For ZrBrN (single layer), we want to find the biaxial strain in its plane at which the ionisation energy comes to 6.371 eV, within 0.009 eV. We answer this with calculations using RPBE in VASP. Before we look for an answer, keep in mind that calculations can only be run at a fixed set of settings, namely -2, -1, 0, +1 and +2 %.

We begin at 0 %. This first run gives 6.303 eV.
The value is below the target. With only one result, we do not yet know which direction raises it, so we try +2 % next and get 6.397 eV.
If we draw a straight line through the last two results, it meets the target at roughly +1.4 %. We take the closest available setting, +1 %, and get 6.351 eV.
Between +1 % and +2 % there is no further setting to try, and the target of 6.371 eV falls between their results. Since neither lies within the tolerance, no setting matches. Of the two, +1 % comes closest, giving 6.351 eV. Joining the two results by a straight line, we would reach the target at about +1.4 %.